Which pressure gives Ti7C2N5 (C2/m) the lattice parameter c we want

This search looks for the pressure that gives Ti7C2N5 (C2/m) a lattice parameter c of 8.97 Å, within 0.01 Å. All runs use r2SCAN in VASP. Runs can only be done at the following settings: 0, 4, 8 and 12 GPa.

Starting at 0 GPa, we get 9.05 Å. The value so far is too high. Since pressure usually shortens the lattice parameters, the next setting to try is 4 GPa, and it gives 9.01 Å. Drawing a straight line through the last two results puts the target near 8.0 GPa. We run the closest setting, 8 GPa, and get 8.97 Å. This falls inside the tolerance, so the search is finished.